Aim: find the strain along [001] under uniaxial stress at which SiO2 (P4_12_12) has a volume per atom of 15.541 Å³, within 0.030 Å³. Method: HSE06, run in the unnamed code. Runs are possible only at 0, +1, +2 and +3 %.

The search begins at 0 %, which gives 15.148 Å³. The value so far is too low. Since stretching a crystal usually gives it more volume, the next setting is +2 %, on the side this points to. It gives 15.529 Å³. This lies close enough to the target of 15.541 Å³, and the search stops after two runs.